Here the goal is a mean nearest-neighbour distance of 2.596 Å for GeSn (Imm2), within 0.001 Å, and the setting to vary is biaxial strain in the (100) plane. All runs use GFN1-xTB in tblite 0.8.0. Settings other than -1.2, 0, +1.2 and +2.4 % could not be run, so only those values are covered.

First try: +1.2 %, which gives 2.599 Å. Here the physics helps: stretching a crystal usually moves its atoms apart. With the current value too high, the search moves to 0 %, giving 2.595 Å. Close enough: the result is within tolerance, and two runs were needed in total. To hit 2.596 Å exactly, interpolation between runs suggests about +0.30 %.